We want the biaxial strain in the (001) plane at which Si3GeC4 (Cm) has a volume per atom of 11.152 Å³, to within 0.040 Å³. The runs use PBE in VASP. The available settings are -2, -1, 0, +1 and +2 %. There are no runs at any other setting.

Starting point: 0 %, which gives 11.365 Å³. The value so far is too high. Since stretching a crystal usually gives it more volume, the next setting to try is -1 %, on the side that this points to. It gives 11.179 Å³. That is close enough to 11.152 Å³, within the tolerance, so the search ends after two runs.